The aim is to establish, by AM05 calculations in Quantum ESPRESSO, the biaxial strain in the (11-20) plane at which the minimum direct gap of Zn2SeS (P3m1) equals 0.99 eV to within 0.02 eV. Relaxed structures from r2SCAN served as the starting point for these calculations. The settings that can be calculated are 0, +1, +2 and +3 %. Values in between cannot be run.

We began at 0 %, which gives 1.40 eV. Because the first setting was at the edge of the range and its value was too high, the remaining settings all lie in one direction. +1 % follows and returns 1.26 eV. A straight line through the last two runs reaches the target at about +2.9 %. The nearest available setting is +3 %, which gives 1.00 eV. The value falls within tolerance, which concludes the search after three runs.

All calculations referred to above are set out below in the order performed.

| strain (%) | minimum direct gap (eV) |
|---|---|
| 0 | 1.40 |
| 1 | 1.26 |
| 3 | 1.00 |